The question in this section is which of 9 crystals that contain gallium has an effective electron mass of 0.274 mₑ, to within 0.020 mₑ. The effective electron mass was calculated one candidate at a time with PBE in VASP.

Values of the band gap from earlier calculations are available for all the candidates and are listed in the table.

| candidate | structure | band gap (eV) |
|---|---|---|
| ScAl2Ga4InN8 | I-4m2 | 1.69 |
| GaIn3Cd2O8 | R-3m | 0.97 |
| Ga3AlAs4 | Pm | 0.45 |
| Sc3AlGa2N6 | P3m1 | 2.55 |
| Al5GaN6 | Cm | 3.57 |
| GaIn5P6 | P-4m2 | 0.52 |
| YScGa4N6 | Cm | 2.54 |
| Y3GaO6 | R3 | 4.07 |
| GaBi3O6 | R3 | 2.24 |

Previous results indicate that, for crystals that contain gallium, those with a larger band gap tend to have a larger effective electron mass as well. I used this to select the candidates. I began with Y3GaO6, which gives 0.456 mₑ. The value is above the target, so the next candidate has a smaller band gap. This is Al5GaN6 (3.57 eV), which gives 0.281 mₑ. This lies close enough to the target of 0.274 mₑ, so the search ended with this crystal after two runs.